## Searching crystals of space group P4/mmm for a chosen shear modulus

We are looking for a crystal with a shear modulus of 36.78 GPa, within 3.00 GPa, among 10 crystals of space group P4/mmm. The shear modulus of each candidate is calculated with PET-OMAD-S in UPET 0.3.1, one by one.

Previous calculations provide a starting point: the mean nearest-neighbour distance of each candidate, shown here.

```
candidate,mean nearest-neighbour distance (Å)
Mg2CdPI2Cl,2.8078
Sr6TeCN2,2.6954
CaMg2BiN,2.4351
ZrTiCN,2.2121
GeSnSe2,2.8797
Y2InPdPb4,3.1924
TaRh,2.7659
WMo3,2.7146
TaMoN2,2.1681
Na2Li4HgPb,2.9728
```

Past results for crystals of space group P4/mmm point the way, since a larger mean nearest-neighbour distance in these crystals has mostly come with a lower shear modulus.

The first candidate is CaMg2BiN, with a shear modulus of 54.26 GPa.

The value lies above the target. A crystal with a larger mean nearest-neighbour distance should help, so Sr6TeCN2 (2.6954 Å) is next, giving 36.36 GPa.

This is the crystal we were looking for.